### Density of Sr2Pb2As3Cl3 (Cm) tuned by share of As replaced by Bi

The question was at which share of As replaced by Bi the density of Sr2Pb2As3Cl3 (Cm) came to 6.047 g/cm³, within 0.050 g/cm³. This was answered by PBE calculations in VASP. Only the settings 0, 33.3, 66.7 and 100 % were available for runs.

Started at 33.3 %. Result: 5.650 g/cm³.

Since the value was too low and one run gave no direction, the next run was placed at 66.7 %. Result: 6.034 g/cm³.

The search ended here, since the result was inside the tolerance. Total: two runs.